# Tuning the in-plane stress of Bi2SeO2 (I4/mmm) by biaxial strain in the (001) plane

The task is to find the biaxial strain in the (001) plane at which the in-plane stress of Bi2SeO2 (I4/mmm) reaches −2.95 GPa, within 0.30 GPa. This is determined by calculations with MACE-MPA-0 in MACE. Permitted settings for the runs: -1.6, -0.8, +0.8 and +1.6 %.

The first run, at +0.8 %, gives 1.44 GPa. Given that the present value is too high and that more stretching needs more tensile stress, the appropriate next setting is −1.6 %. It gives −3.01 GPa. This meets the target of −2.95 GPa within the tolerance, and the search stops here.